# Finding the pressure that gives NbP (I4_1md) the wanted lattice parameter a

The question addressed here is at which pressure the lattice parameter a of NbP (I4_1md) reaches 3.29 Å, within 0.01 Å, and calculations with UPET at the PET-OMAD-S level are used to answer it. Because runs can be performed only at 0, 3, 6 and 12 GPa, the discussion that follows is confined to these settings.

The first run, at 3 GPa, gives 3.31 Å. The result so far was too high, and since pressure usually shortens the lattice parameters, the next run used 12 GPa, which gave 3.27 Å. Linear estimation from the two most recent results places the target near 7.5 GPa. The closest setting on offer is 6 GPa, where the result is 3.29 Å. This value is within the tolerance of the target, so no further runs were needed, and the search was complete after three runs.